Search among 16 crystals that contain silicon for a longitudinal speed of sound of 10.24 km/s, tolerance 0.20 km/s. Method: PET-MAD-S 1.6 in UPET, one candidate per run.

From earlier calculations, the mean nearest-neighbour distance of every candidate is known. It is listed below.

```json
[
  {"candidate": "SrLaAuSi3", "structure": "Amm2", "mean nearest-neighbour distance (Å)": 2.6747},
  {"candidate": "HfWSiGeO8", "structure": "P-1", "mean nearest-neighbour distance (Å)": 1.8417},
  {"candidate": "MgHfSi", "structure": "P6_3/mmc", "mean nearest-neighbour distance (Å)": 2.7220},
  {"candidate": "Si7Ge4Sn", "structure": "Cm", "mean nearest-neighbour distance (Å)": 2.3904},
  {"candidate": "SiO2", "structure": "P4_2/mnm", "mean nearest-neighbour distance (Å)": 1.7589},
  {"candidate": "Ba3SrSi8", "structure": "R32", "mean nearest-neighbour distance (Å)": 2.7342},
  {"candidate": "Nb4AlSiN2", "structure": "P-6m2", "mean nearest-neighbour distance (Å)": 2.3407},
  {"candidate": "TaNbW2Si8", "structure": "P-1", "mean nearest-neighbour distance (Å)": 2.6265},
  {"candidate": "Ti4AlSiN2", "structure": "P-6m2", "mean nearest-neighbour distance (Å)": 2.2463},
  {"candidate": "Ta2Mo2Si7Ge", "structure": "P4mm", "mean nearest-neighbour distance (Å)": 2.6019},
  {"candidate": "Si3Ge3N8", "structure": "R-3m", "mean nearest-neighbour distance (Å)": 1.8315},
  {"candidate": "Zr2HfTiSi4", "structure": "P2_1", "mean nearest-neighbour distance (Å)": 2.5422},
  {"candidate": "Si8GeC3", "structure": "Cm", "mean nearest-neighbour distance (Å)": 1.9476},
  {"candidate": "SiGe", "structure": "R3", "mean nearest-neighbour distance (Å)": 2.4055},
  {"candidate": "WMoSiN", "structure": "Pmm2", "mean nearest-neighbour distance (Å)": 2.2655},
  {"candidate": "Ti2TaVSi8", "structure": "C222", "mean nearest-neighbour distance (Å)": 2.4989}
]
```

The choice follows a trend seen in earlier results. For crystals that contain silicon, those with a larger mean nearest-neighbour distance mostly have a lower longitudinal speed of sound.

1. First candidate: Si7Ge4Sn. Its longitudinal speed of sound is 5.99 km/s.
2. Below target. Next candidate: SiO2, whose mean nearest-neighbour distance is smaller at 1.7589 Å. Result: 11.70 km/s.
3. Linear estimate from the last two results: mean nearest-neighbour distance near 1.9204 Å. Closest remaining candidate: Si8GeC3, at 1.9476 Å. Result: 7.67 km/s.
4. By a straight line through the last two results, the target lies near 1.8273 Å in mean nearest-neighbour distance. Si3Ge3N8 is closest at 1.8315 Å. It gives 10.22 km/s.

This is the crystal that was looked for. The search ends after four runs.